**The pressure that gives Cd2SnTeSe2 (P3m1) a chosen lattice parameter a**

At which pressure does the lattice parameter a of Cd2SnTeSe2 (P3m1) reach 4.10 Å? A deviation of 0.01 Å is allowed. The runs use SevenNet-0 in SevenNet. The settings at which a calculation may be performed are restricted to 0, 1.5, 3, 4.5 and 6 GPa.

At 0 GPa, the first run yields 4.20 Å. So far the result was too high. It is known that pressure usually shortens the lattice parameters. That pointed to 3 GPa as the next setting. The run gave 4.13 Å. A linear estimate puts the target near 4.3 GPa. The nearest setting available is 4.5 GPa. There the result is 4.10 Å. The value is close enough to the target. No further runs are needed.

Below is a summary of all runs. They follow the order in which they were carried out.

\begin{tabular}{lr}
\hline
pressure (GPa) & a (Å) \\
\hline
0 & 4.20 \\
3 & 4.13 \\
4.5 & 4.10 \\
\hline
\end{tabular}